The density of crystals that contain oxygen: a targeted screening

This search looks among 14 crystals that contain oxygen for one whose density is 5.4 g/cm³ within 0.1 g/cm³, calculating candidates one by one with PBE in CP2K 2026.2.

For each candidate, the mean atomic mass is already available, as shown in the following table.

```
candidate          mean atomic mass (u)
ZrHfTi2O8 (Pmmm)                     41
ZrHfNbGeO8 (P222)                    47
CaAl2Ga2O7 (P-1)                     29
NbPb2SbO6 (Amm2)                     73
MnO (rock salt)                      35
Zr2HfSnO8 (C222)                     51
CdCoO2 (P4/mmm)                      51
Na2NbBiO6 (R-3)                      44
BaSrZr2O6 (Pmma)                     50
ZrGeO4 (P-42_1m)                     38
TaNbW2S7O (Cm)                       73
ZrHfGeSnO8 (Pm)                      49
Y2TaNbO8 (Immm)                      48
NbO2 (I4_1/amd)                      42
```

For crystals that contain oxygen, earlier results indicate that the density is mostly higher where the mean atomic mass is higher, and the search made use of this. We begin with NbPb2SbO6, which gives 6.4 g/cm³. This is too high, so a crystal with a lower mean atomic mass comes next: Zr2HfSnO8, whose mean atomic mass is 51 u. It gives 5.8 g/cm³. A linear estimate from the last two results places the target near a mean atomic mass of 36 u, so we take MnO, the closest remaining candidate at 35 u, which yields 5.2 g/cm³. Following a linear estimate of about 40 u for the mean atomic mass, we choose ZrHfTi2O8, the closest remaining candidate at 41 u, and obtain 5.8 g/cm³. A straight line through the last two results puts the target at a mean atomic mass of about 37 u. Of the remaining candidates, ZrGeO4 comes closest (38 u), and it gives 5.5 g/cm³. The search thus ends with this crystal as the one that was sought.